Searching among crystals of space group Cmc2_1 for a crystal with a prescribed band gap

Which of 10 crystals of space group Cmc2_1 has a band gap of 3.610 eV, to within 0.200 eV? To answer this, the band gap is calculated candidate by candidate with HSE06, using VASP 6.6.1. The crystal structures were taken from an earlier relaxation with r2SCAN. The table below gives the known mean atomic mass of all candidates.

| candidate | mean atomic mass (u) |
|---|---|
| Li2GeO3 | 22.42 |
| BaSrZnP2 | 70.46 |
| CdHg2SeS2 | 109.45 |
| Al2GaN3 | 27.62 |
| In3AsN2 | 74.57 |
| B3P2N | 18.06 |
| B3SbP2 | 36.02 |
| MgZn2S3 | 41.87 |
| Li2SiO3 | 14.99 |
| Mg2AsN3 | 27.59 |

Earlier results for crystals of space group Cmc2_1 show that those with a higher mean atomic mass mostly have a smaller band gap, and this guides the choice of the next candidate.

1. The first candidate is Al2GaN3, for which the band gap comes out as 4.751 eV.
2. The result is above the target, so we continue with MgZn2S3, a candidate with a higher mean atomic mass (41.87 u), and obtain 3.730 eV.

This crystal thus meets the target within the tolerance, which concludes the search after two runs.